# Finding a crystal with a given refractive index among crystals that contain silicon

Calculations with r2SCAN+D3(BJ)-ATM in the unnamed code are used to search 9 crystals that contain silicon. The target is a refractive index of 2.21, with a tolerance of 0.02. One candidate is calculated at a time. The crystal structures had been relaxed beforehand with r2SCAN. We begin with known results. Earlier calculations provide the band gap of each candidate, as listed below.

```json
[
  {"candidate": "Mg2SiGeO6", "structure": "C2/m", "band gap (eV)": 4.6},
  {"candidate": "ZrSi3Ge2O12", "structure": "P1", "band gap (eV)": 5.1},
  {"candidate": "SiGe4SnN8", "structure": "Pm", "band gap (eV)": 2.4},
  {"candidate": "Si2GeSnO8", "structure": "P1", "band gap (eV)": 3.9},
  {"candidate": "In2SiGeO7", "structure": "Cm", "band gap (eV)": 3.2},
  {"candidate": "TiSiO4", "structure": "Cmmm", "band gap (eV)": 1.5},
  {"candidate": "Ge2SiN4", "structure": "Cc", "band gap (eV)": 3.2},
  {"candidate": "Mg2SiGeN4", "structure": "P2_1", "band gap (eV)": 4.1},
  {"candidate": "Si3Ge2SnN8", "structure": "Pm", "band gap (eV)": 3.1}
]
```

For crystals that contain silicon, earlier results indicate that the band gap and the refractive index tend to move in opposite directions. This informs which candidate to try.

1. A first calculation, for In2SiGeO7, gives a refractive index of 1.84.
2. This is too low. The next candidate should have a smaller band gap. We take SiGe4SnN8, with a band gap of 2.4 eV. It gives 2.21.

With this result the target is met. The search ends here.